The task is to find, among 11 crystals of space group Cm, a crystal whose formation energy lies within 0.0800 eV/atom of -0.4430 eV/atom. Candidates are calculated one after the other with PBEsol in Quantum ESPRESSO 7.5.

The table below collects the volume per atom of the candidates, as found in earlier calculations.

| candidate | volume per atom (Å³) |
|---|---|
| Li4VInO6 | 11.5 |
| In4BiSbP2 | 30.6 |
| Y3ScGaInN6 | 12.6 |
| NaLiAlCoO4 | 8.8 |
| GaSn11 | 26.0 |
| AlGa2AsP2 | 21.0 |
| ZrW3Si4Ge | 14.8 |
| Sc3AlInN5 | 10.9 |
| AlBPN | 11.8 |
| ZnCd3Hg4Te8 | 33.7 |
| Y2Tl2TeS3 | 26.9 |

Earlier results for crystals of space group Cm show that those with a larger volume per atom mostly have a higher formation energy. This guides the choice of the next candidate.

The search starts with ZnCd3Hg4Te8, which gives a formation energy of -0.2344 eV/atom.

The result is too high. Turning to a smaller volume per atom, the next candidate is In4BiSbP2 (30.6 Å³), which gives -0.0314 eV/atom.

Against the rule of thumb, In4BiSbP2 took the result further from the target. The volume per atom is therefore not all that matters, and the search proceeds. With the value too high, a candidate with a smaller volume per atom follows. GaSn11, whose volume per atom is 26.0 Å³, gives -0.0226 eV/atom.

Contrary to the rule of thumb, GaSn11 lies further from the target, which shows that the volume per atom alone does not decide the result. The search goes on. With the value too high, a candidate with a smaller volume per atom follows. AlGa2AsP2, whose volume per atom is 21.0 Å³, gives -0.4222 eV/atom.

The search ends here, as this crystal is the one that was looked for.